### Finding the share of Sc replaced by Y that gives Sc2AlN3 (Immm) the wanted lattice parameter b

For Sc2AlN3 (Immm), I'm looking for the share of Sc replaced by Y that gives a lattice parameter b of 4.797 Å ± 0.020 Å, using PBE in the unnamed plane-wave code. The runs are limited to the following settings: 0, 25, 50, 75 and 100 %.

Starting point 50 %, result 4.631 Å. That's too low, and one run doesn't show which way to go, so the next is at 25 %. It gives 4.558 Å.

Wrong direction. Going to the other side, at 100 %, gives 4.837 Å. The target lies between the results at 50 % and 100 %, so next is 75 %, between them. It gives 4.749 Å. Neither 75 % nor 100 % gets within the tolerance, although the target of 4.797 Å lies between their results and the two settings are neighbours. Closest result: 4.837 Å, from 100 %. By linear interpolation the target corresponds to about 89 %.